### Finding the biaxial strain in the (001) plane at which Ag5PS4I2 (Amm2) reaches a target band gap

Which biaxial strain in the (001) plane gives Ag5PS4I2 (Amm2) a band gap of 2.169 eV? We accept results within 0.010 eV. The calculations use GPAW with HSE06@PBE. The crystal structures were relaxed beforehand with PBEsol. The choice is limited to -1, 0, +1 and +2 %. A run at a setting in between is not possible.

The first run, at 0 %, gives 2.079 eV.

The value is too low. We do not yet know the direction, so a second run is made at +1 %. The result is 1.994 eV.

Fit a straight line to the last two points. It predicts the target at about −1.1 %. So we try −1 %, which gives 2.165 eV.

That is within the tolerance, so the search stops here.